We search 14 crystals that contain tungsten for a formation energy of −0.499 eV/atom, within 0.020 eV/atom, calculating one candidate at a time with r2SCAN+D3(BJ) in VASP. Each candidate has already had its mean nearest-neighbour distance calculated, and these earlier results are summarised below.

| candidate | mean nearest-neighbour distance (Å) |
|---|---|
| NbReWSnS8 (Pmm2) | 2.44 |
| W2Mo2TeSe4S3 (Pm) | 2.47 |
| TaW3Se3S5 (Cm) | 2.44 |
| W2Mo2Se3S5 (Cm) | 2.43 |
| W2Se3S (P2_1/m) | 2.47 |
| NbW3Se8 (Pm) | 2.55 |
| PtW3Se3S5 (P3m1) | 2.44 |
| TaWTe2Se2 (P-6m2) | 2.66 |
| TaW3SeS7 (P3m1) | 2.43 |
| HfWS4 (P-6m2) | 2.47 |
| TaW2MoSe8 (Pmm2) | 2.54 |
| W2TeSe2S (Cm) | 2.50 |
| W3MoTe2Se6 (Pmm2) | 2.56 |
| WMo3Te2S6 (Imm2) | 2.45 |

Earlier results for crystals that contain tungsten show that those with a larger mean nearest-neighbour distance mostly have a higher formation energy, and we use this to guide the choice of the next candidate.

1. Beginning with TaW3SeS7, we find a formation energy of −0.992 eV/atom.
2. The value is too low. A larger mean nearest-neighbour distance should help, so we take W3MoTe2Se6, whose mean nearest-neighbour distance is 2.56 Å, and obtain −0.502 eV/atom.

We have therefore found the crystal in question and can stop here.